From a set of 9 crystals that contain phosphorus, a crystal with a minimum direct gap of 1.312 eV (tolerance 0.030 eV) is sought. The calculations are carried out with PBEsol in VASP, for one candidate at a time. The following table lists the formation energy of the candidates, taken from previous calculations.

```
candidate             formation energy (eV/atom)
Al4As3P (Pmm2)                           -0.4646
CsMg4As2P (P4/mmm)                       -0.6557
Al4AsP3 (Cm)                             -0.5348
Ga4SbAsP2 (Pmm2)                         -0.2645
BaCa2P2 (Cmc2_1)                         -1.0978
Al2InP2N (Imm2)                          -0.5339
MgSnAsP (I2_12_12_1)                     -0.2789
Li4ZnP2 (R-3m)                           -0.5491
LuAlP2 (P3m1)                            -0.6812
```

The search is guided by earlier results for crystals that contain phosphorus: in these, a higher formation energy is mostly accompanied by a smaller minimum direct gap. The first candidate is LuAlP2, whose minimum direct gap comes out as 1.718 eV. With the value too high, Al4As3P is chosen next for its higher formation energy of -0.4646 eV/atom. The calculation returns 1.291 eV. This lies within the tolerance around the target of 1.312 eV, so this crystal is the one sought. The search required two runs.